For Zn2Al5 (C2/m), the biaxial strain in the (001) plane is sought at which the in-plane stress equals 1.27 GPa within a tolerance of 0.30 GPa. The calculations are done with MACE-MPA-0 in MACE 0.3.16. The settings for which runs can be made are limited to -3, -1.5, +1.5 and +3 %. Values between or beyond these cannot be calculated.

A first run is made at +3 %. It gives 2.22 GPa. The current value is too high. It is known that more stretching needs more tensile stress, so the search continues with -1.5 %, which yields -1.39 GPa. Drawing a straight line through the last two points puts the target near +1.8 %. The next run is therefore made at +1.5 %, the nearest available setting, and gives 1.17 GPa. The result agrees with the target of 1.27 GPa within the tolerance, so the search is complete after three runs.